Dependence of the band gap of BaHfAl2O6 (P4/mmm) on the pressure

A search was made for the pressure at which the band gap of BaHfAl2O6 (P4/mmm) equals 2.19 eV to within 0.01 eV, using PBE as implemented in Quantum ESPRESSO. The crystal structures used in these calculations had previously been relaxed with PBEsol. Only the settings 0, 5, 10 and 20 GPa can be examined, as the runs are restricted to these values.

At 0 GPa, the initial run yields 2.14 eV. With the first run placed at one end of the range of settings and its result too low, the remaining candidates all lay on one side, and the following run, at 10 GPa, gave 2.19 eV. That result falls within the tolerance, which brought the search to an end.